## Picking from crystals that contain germanium the crystal closest to a target minimum direct gap

Question: which of 8 crystals that contain germanium has a minimum direct gap of 1.465 eV, within 0.100 eV? We calculate the minimum direct gap with rSCAN in GPAW 26.7.0, one candidate at a time. Before these calculations, the structures had been relaxed with r2SCAN.

Known beforehand, the mean atomic mass of the candidates:

<table>
<tr><th>candidate</th><th>mean atomic mass (u)</th></tr>
<tr><td>Ca2Ge (antifluorite)</td><td>50.93</td></tr>
<tr><td>Si3Ge4Sn (Cm)</td><td>61.69</td></tr>
<tr><td>CsGeBr2Cl (Cm)</td><td>80.16</td></tr>
<tr><td>GeO2 (Pccn)</td><td>34.88</td></tr>
<tr><td>Ge3Sn3N8 (P-6)</td><td>49.01</td></tr>
<tr><td>Hf4Ti2SiGeO16 (P-4m2)</td><td>48.60</td></tr>
<tr><td>ZrSiGeO6 (P2)</td><td>31.99</td></tr>
<tr><td>Hf3Ge3N8 (P-6)</td><td>61.82</td></tr>
</table>

In earlier results for crystals that contain germanium, mean atomic mass and minimum direct gap mostly move in opposite directions: a higher mean atomic mass, a smaller minimum direct gap. That tells us where to look. We start with Ca2Ge, which gives 0.777 eV. The value falls short. A lower mean atomic mass should help, so Hf4Ti2SiGeO16, at 48.60 u. It gives 4.277 eV. Above target. Next is Ge3Sn3N8, with a higher mean atomic mass of 49.01 u. Result: 1.170 eV. After three runs, the search ends without a match. The rule behind the search, together with the results, puts the mean atomic mass of the wanted crystal between 48.60 u and 49.01 u, and no candidate we have not yet tried lies in that interval. The nearest result was for Ge3Sn3N8, with 1.170 eV.